The pressure is varied until the calculated lattice parameter a of Mo4Te4Se3S (Cm) comes within 0.050 Å of 26.138 Å. All runs use rev-vdW-DF2 in VASP 6.6.1. No settings other than 0, 2, 4, 6 and 8 GPa are accessible to calculation.

The search begins at 4 GPa, where the result is 26.626 Å. At this stage the result was too high. It is known that pressure usually shortens the lattice parameters. Accordingly, the search moved to 6 GPa, where the calculated value was 26.297 Å. The previous step fell short of the target in the correct direction. A run further on, at 8 GPa, yields 26.041 Å. For 8 GPa the result was 26.041 Å, the closest obtained to the target of 26.138 Å. It nevertheless lies outside the tolerance, as does the result for the other neighbouring setting, and no setting between 6 GPa and 8 GPa is available. Linear interpolation between them gives about 7.2 GPa.